This search runs through 14 crystals that contain manganese, one PET-OMat-S+D3(BJ) calculation in UPET 0.3.1 at a time, until a longitudinal speed of sound of 3.42 km/s, within 0.20 km/s, turns up.

Earlier calculations already give the volume per atom of each candidate, listed below.

| candidate | volume per atom (Å³) |
|---|---|
| MnCdTe2 (Cm) | 32.5 |
| KMnF3 (cubic perovskite) | 15.2 |
| RbMnF3 (cubic perovskite) | 15.7 |
| Ca2Ti2MnO8 (C2/m) | 12.1 |
| Ca2TiMn2O8 (C2/m) | 12.0 |
| Li2MnF6 (P4_2/mnm) | 10.4 |
| MnZnTe2 (Cm) | 29.4 |
| MgMnSe2 (Cm) | 25.2 |
| RbKMn2F6 (Fm-3m) | 15.5 |
| K2MgMnF6 (C2/m) | 14.1 |
| MgMnTe2 (Pmn2_1) | 31.8 |
| Cs2MnH3F3 (Fmm2) | 19.5 |
| Mn3HgSeS3 (Pm) | 23.2 |
| MnHgTe2 (Cm) | 32.4 |

For crystals that contain manganese, earlier results link the two properties in opposite directions: where the volume per atom is larger, the longitudinal speed of sound is mostly lower. That pattern steers the search.

1. For KMnF3, the first candidate, the calculation returns 5.61 km/s.
2. Since the value lies above the target, we choose MgMnSe2 for its larger volume per atom, 25.2 Å³. Its result is 4.20 km/s.
3. Drawing a straight line through the latest two points, we expect the target at a volume per atom of about 30.7 Å³. MgMnTe2, with 31.8 Å³, is the nearest choice and returns 3.49 km/s.

This is the crystal the search is after, found after three runs.